We seek the strain along [110] under uniaxial stress that brings the volume per atom of RbMnF3 (cubic perovskite) to 14.046 Å³, within 0.007 Å³, using LDA calculations in Quantum ESPRESSO 7.5. Runs can be made only at 0, +1, +2 and +3 %.

First run, at 0 %: 14.000 Å³. It is known that stretching a crystal usually gives it more volume. With the value too low, the search moves to +2 %, which gives 14.110 Å³. Estimate (straight line, last two runs): +0.8 %. Available setting closest to it: +1 %, with 14.050 Å³. The target is 14.046 Å³, and this result is within the tolerance. Total: three runs.

Each run described above appears below, listed in the order it was made.

```
strain (%)  volume per atom (Å³)
0                         14.000
2                         14.110
1                         14.050
```